### In4SbAs2P (Pmm2): finding the share of In replaced by Al that gives a chosen volume per atom

For In4SbAs2P (Pmm2), the volume per atom depends on the share of In replaced by Al. Runs with PBE in VASP are used to find where it equals 27.09 Å³, within 0.30 Å³. The settings open to calculation are 0, 25, 50, 75 and 100 %.

We begin at 25 %. The result is 28.71 Å³. This is too high. One run does not show which way to go, so a second run follows at 0 %. It gives 30.39 Å³. The last two runs define a straight line. It meets the target at roughly 49 %, so the next run is at 50 %. The value is 27.10 Å³. This value is close enough to the target of 27.09 Å³. No further run is needed.